# Crystals of space group Fm-3m screened for a wanted band gap

Which of 11 crystals of space group Fm-3m has a band gap of 3.896 eV, within 0.100 eV? We calculated the band gap with TASK in GPAW, one candidate at a time. Before these calculations, the structures were relaxed with PBEsol. The table lists the mean atomic mass of each candidate, which was already known.

| candidate | mean atomic mass (u) |
|---|---|
| Ba2TiPbO6 | 63 |
| Cs2NaYF6 | 49 |
| Cs2PtI6 | 136 |
| Cs2SnI6 | 127 |
| Sr2HfTiO6 | 50 |
| Ba2TiSnO6 | 54 |
| HfTiPb2O6 | 74 |
| RbLiTa2O6 | 55 |
| Rb2PtCl6 | 64 |
| Cs2TiCl6 | 58 |
| K2LaCuCl6 | 49 |

We guided the choice by a trend seen in earlier results for crystals of space group Fm-3m. Those with a higher mean atomic mass mostly show a smaller band gap.

RbLiTa2O6 was calculated first. It gives 3.209 eV. To raise the result, we chose Cs2NaYF6, whose mean atomic mass is lower (49 u). This gives 10.322 eV. The linear estimate for the mean atomic mass is 54 u. Among those left, Ba2TiSnO6 is closest, at 54 u. Its value is 3.839 eV. Ba2TiSnO6 meets the target with 3.839 eV, after three runs.